## Searching among crystals that contain nickel for a crystal with a chosen Debye temperature

This search looks among 10 crystals that contain nickel for a Debye temperature of 268.6 K within 3.0 K. Each candidate is calculated in turn with EAM in LAMMPS.

The mean atomic mass is already known for each candidate and is listed below.

```
candidate           mean atomic mass (u)
NiPd (P3m1)                         82.6
FeNi2Pt (Pmma)                      92.1
Co3NiCu5Pt (P4mm)                   74.8
FeNi2Pt (Pm)                        92.1
Ni2PdPt (Pmm2)                     104.7
CoNi2Pd (P-6m2)                     70.7
FeNiPt (P3m1)                      103.2
FeNi2Pt (Imma)                      92.1
Fe5Ni2Pt3 (P4/mmm)                  98.2
Fe2CoNi4Pd (Pmmm)                   64.0
```

For crystals that contain nickel, earlier results indicate that Debye temperature mostly falls where mean atomic mass is higher. The search uses this to pick candidates.

For the first candidate, Fe5Ni2Pt3, the Debye temperature comes out at 273.1 K. Since the result is too high, FeNiPt is chosen next for its higher mean atomic mass of 103.2 u, and it gives 268.2 K. Being within the tolerance, this crystal concludes the search.